Task: set the strain along [0001] under uniaxial stress so that the mean nearest-neighbour distance of Mg2SiO4 (P-3m1) is 1.782 Å, within 0.001 Å. Method: PBEsol. Program: the unnamed code. The available settings are -1, 0, +1 and +2 %. No other setting can be run.

Start at +1 %. The run gives 1.778 Å.

The value so far is too low. Since stretching a crystal usually moves its atoms apart, the next setting is +2 %. It gives 1.782 Å.

This is within the tolerance. The search ends.